Here I determine, with PBE calculations in VASP 6.6.1, the share of N replaced by P at which GaN (zinc blende) has a volume per atom of 15.7 Å³ within 0.5 Å³. I can give results for 0, 25, 50, 75 and 100 % only, since these are the settings at which runs are possible.

The first run, at 25 %, gives 13.8 Å³. This is below the target, and one run does not show which way to move. A second run at 75 % gives 18.3 Å³. A straight line through the last two runs reaches the target at about 46 %. The nearest available setting is 50 %, which gives 16.0 Å³. It meets the target of 15.7 Å³ within the tolerance, so I made no further runs.